At which pressure does the minimum direct gap of GaBP2 (P-4m2) reach 0.703 eV, within 0.004 eV? I ran PBE calculations in CP2K 2026.2 to find out. The runs are limited to the following settings: 0, 1.5, 3 and 4.5 GPa.

Starting point 0 GPa, result 0.764 eV. First run: an extreme setting, and the value is too high. There is nothing further out in that direction, so the search moves the other way. 1.5 GPa gives 0.734 eV.

A straight line through the last two runs reaches the target at about 3.0 GPa. The nearest available setting is 3 GPa, which gives 0.705 eV. That meets the target of 0.703 eV within the tolerance. The search is finished.